Among 8 crystals of space group P3m1 that contain carbon, I looked for one with a minimum direct gap of 1.28 eV to within 0.07 eV, running AM05 in VASP on one candidate after the other. All geometries come from an earlier relaxation with PBE.

For each candidate the mean atomic mass is already available, as listed here.

| candidate | mean atomic mass (u) |
|---|---|
| HfSi7C8 | 29.4 |
| Si7SnC8 | 25.7 |
| TiSiC2 | 25.0 |
| ZrSi7C8 | 24.0 |
| SiPbC2 | 64.8 |
| ZrSiC2 | 35.8 |
| Si7PbC8 | 31.2 |
| Si7GeC8 | 22.8 |

In earlier results for crystals of space group P3m1 that contain carbon, the mean atomic mass and the minimum direct gap mostly move in opposite directions. A higher mean atomic mass therefore points to a smaller minimum direct gap, and that guides the choice.

1. I started with Si7SnC8 and got a minimum direct gap of 2.44 eV.
2. To bring the value down, the next candidate has a higher mean atomic mass: ZrSiC2 (35.8 u). The result is 0.76 eV.
3. A linear estimate from the last two points places the target near a mean atomic mass of 32.7 u. The nearest candidate left is Si7PbC8 (31.2 u), which gives 0.84 eV.
4. To bring the value up, the next candidate has a lower mean atomic mass: HfSi7C8 (29.4 u). The result is 1.23 eV.

That result is within the tolerance of the target, so this is the crystal the search was after.